Locating the strain along [0001] under uniaxial stress at which Pt (hcp) reaches a set mean nearest-neighbour distance

We search for the strain along [0001] under uniaxial stress that brings the mean nearest-neighbour distance of Pt (hcp) to 2.7193 Å, allowing 0.0010 Å, using PBEsol in VASP 6.6.1. Runs are possible only at -1.5, -0.75, 0, +0.75 and +1.5 %, so the answer is limited to these settings.

The search begins at 0 %, which gives 2.7254 Å. This is too high, and one run does not show which way to go. A second run at +1.5 % gives 2.7149 Å. The straight line through the last two results meets the target at roughly +0.87 %. Running at the nearest setting, +0.75 %, gives 2.7200 Å. The result is close enough to 2.7193 Å, and no further runs are needed.

Below, the runs described above are listed in the sequence in which they were made.

| strain (%) | mean nearest-neighbour distance (Å) |
|---|---|
| 0 | 2.7254 |
| 1.5 | 2.7149 |
| 0.75 | 2.7200 |